Among 13 crystals of 5 elements, one with a band gap of 2.08 eV, within 0.10 eV, is sought. Each candidate gets its own PBE calculation in GPAW. Relaxation was done separately, with PBEsol, ahead of these calculations. For guidance, the known mean atomic mass of all candidates:

| candidate | structure | mean atomic mass (u) |
|---|---|---|
| MnFe5Co2NiPt | Pm | 71 |
| CsRbY2Cd2N4 | P222 | 68 |
| CoNiPd2Si2Ge2 | Pm | 66 |
| Li2Al2P2IBr | P3m1 | 42 |
| Y2Ti4AgAuO12 | Pm | 43 |
| Al2In2Bi2AsP | Cmm2 | 101 |
| In6BiSbAs2P2 | C2 | 103 |
| BaZrHfPbO6 | Pmmm | 71 |
| Mg4GeSnSe4O4 | Cm | 48 |
| AlGa7SbAs5P2 | Pm | 67 |
| ScGa2InB4N8 | C2 | 28 |
| Li4H4SeSO10 | P1 | 15 |
| TiNbAl3IrRu4 | Amm2 | 82 |

In crystals of 5 elements, mean atomic mass is a useful guide, since earlier results mostly pair a higher mean atomic mass with a smaller band gap. The search begins with MnFe5Co2NiPt, whose band gap is 0.00 eV. To raise the result, the next crystal has a lower mean atomic mass: Li2Al2P2IBr, at 42 u. Its calculation gives 0.00 eV. Since the value is too low, Li4H4SeSO10 is tried next for its lower mean atomic mass of 15 u. It gives 4.42 eV. Following a straight line through the last two results, a mean atomic mass of about 29 u should fit. ScGa2InB4N8, with 28 u, is the nearest remaining and gives 2.58 eV. Target 2.08 eV not reached. The rule behind the search and the results to date point to a mean atomic mass between 28 u and 42 u. No untried candidate lies there. The closest result came from ScGa2InB4N8, with 2.58 eV.